We want a crystal among 14 crystals of space group Pm-3m that contain boron whose Debye temperature is 319.7 K to within 20.0 K. Each candidate is calculated separately with PET-OMAD-S in UPET.

The mean atomic mass of each candidate is already known:

| candidate | mean atomic mass (u) |
|---|---|
| MgNi3B | 42.24 |
| LaRh3B | 91.69 |
| Ti3AlB | 36.28 |
| SrB6 | 21.78 |
| CaB6 | 14.99 |
| ScRh3B | 72.90 |
| BaB6 | 28.88 |
| Sc3PbB | 70.58 |
| Ti3PbB | 72.32 |
| Sc3TlB | 70.01 |
| Sc3SnB | 52.88 |
| YRh3B | 81.69 |
| LuRh3B | 98.90 |
| Sc3InB | 52.10 |

Earlier calculations on crystals of space group Pm-3m that contain boron show mean atomic masses and Debye temperatures mostly moving in opposite directions: a higher mean atomic mass tends to come with a lower Debye temperature. The search relies on this.

Ti3PbB is calculated first and gives 398.4 K. The value is too high. Moving to a higher mean atomic mass, we take LaRh3B, whose mean atomic mass is 91.69 u, and obtain 326.9 K. This is the crystal the search was looking for. It took two runs.